The volume per atom of crystals that contain tin and the search for a target value

The task is to find, among 10 crystals that contain tin, a crystal with a volume per atom of 13.935 Å³ within 0.600 Å³. We calculate one candidate after another with CHGNet 0.3.0, using the chgnet package. For every candidate, the mean atomic mass is already known. The table shows these values.

```
candidate,structure,mean atomic mass (u)
AuPdSn2,P-3m1,135.20
Si3Ge4Sn,Amm2,61.69
GeSnO4,P-42_1m,42.56
SiSn,P6_3mc,73.40
Ge3Sn4C,P-43m,88.09
GeSnSe2,Cm,87.32
SnPb4Te4Se,Imm2,153.69
AgSn2SbO6,R3,56.30
Sr2ZrTi2SnPb2O12,I4mm,54.36
SnPb2O4,P4_2/mbc,85.30
```

The choice follows a trend from earlier results. In crystals that contain tin, the volume per atom is mostly larger when the mean atomic mass is higher.

The search opens with GeSnSe2, which gives 26.256 Å³. With the result above the target, we turn to a lower mean atomic mass. The candidate GeSnO4 has a mean atomic mass of 42.56 u and gives 11.154 Å³. The last two results suggest, by a straight line, a mean atomic mass of about 50.80 u for the target. Among the candidates left, Sr2ZrTi2SnPb2O12 (54.36 u) is nearest, and its result is 13.525 Å³. The result falls within the tolerance, so this is the crystal the search is after.